We want the share of Al replaced by Ga at which Al2InN3 (Cm) has a band gap of 2.0 eV, within 0.1 eV. To find it, runs are made with HSE06@PBE in GPAW 26.7.0. The crystal structures had been relaxed beforehand with another method, PBE. Runs are possible at 0, 25, 50, 75 and 100 % and at no other settings.

The search starts at 0 %. The result there is 3.0 eV. With the first setting already at the limit of the range and its result too high, every remaining candidate lies on one side. Next in line is 50 %, with a result of 2.4 eV. The last two points, joined by a straight line, reach the target at about 83 %. The closest available setting, 75 %, gives 2.1 eV. This is within the tolerance of the target, and the search is complete.